Using PET-OMat-S+D3(BJ) in UPET, we calculate the change in volume per atom of 8 point defects in crystals that contain tungsten one by one until one reaches 2.789 % within 0.070 %. The table lists the distance to the site's neighbours of each candidate as obtained in earlier calculations.

```
candidate   crystal structure                      defect  mean distance to neighbours (Å)
W5Te4Se2S4                 Cm                      10% Sb                            2.708
W4Te3S5                  P3m1  Nb-doped, cell of 36 atoms                            2.481
W3MoSe4S4               P-6m2                       25% P                            2.428
W3MoSe6S2                  Pm  As-doped, cell of 24 atoms                            2.567
W2Mo2TeSe7                 Cm  As-doped, cell of 48 atoms                            2.573
W2Mo3Se7S3                 Cm  Cl-doped, cell of 30 atoms                            2.469
W2TeSe3                  P3m1                     11.1% P                            2.448
WSeS                   P6_3mc   N-doped, cell of 24 atoms                            2.039
```

Earlier results for point defects in crystals that contain tungsten show that those with a larger distance to the site's neighbours mostly have a larger change in volume per atom. This guides the choice.

1. We start with N-doped WSeS. Its change in volume per atom comes out as -1.259 %.
2. The value falls short, so we choose a larger distance to the site's neighbours. As-doped W2Mo2TeSe7, with 2.573 Å, gives -0.806 %.
3. Below target. The next candidate, W5Te4Se2S4 with 10% Sb, has a larger distance to the site's neighbours of 2.708 Å and gives 2.817 %.

This is the crystal that was looked for, and the search ends.